Search for the strain along [11-20] under uniaxial stress that brings the mean nearest-neighbour distance of LiNbO2 (P6_3/mmc) to 2.079 Å, within 0.002 Å. The values are calculated with PBEsol in VASP. Runs can be made only at -3, -2, -1 and 0 %. Settings in between cannot be run.

Start at 0 %. Result: 2.110 Å.

Because stretching a crystal usually moves its atoms apart and the current value is too high, the next setting to try is -2 %. This yields 2.089 Å.

From the last two runs, a straight line puts the target at about -3.0 %. At -3 % the value is 2.079 Å.

The target was 2.079 Å. This result is within the tolerance, so the search ends.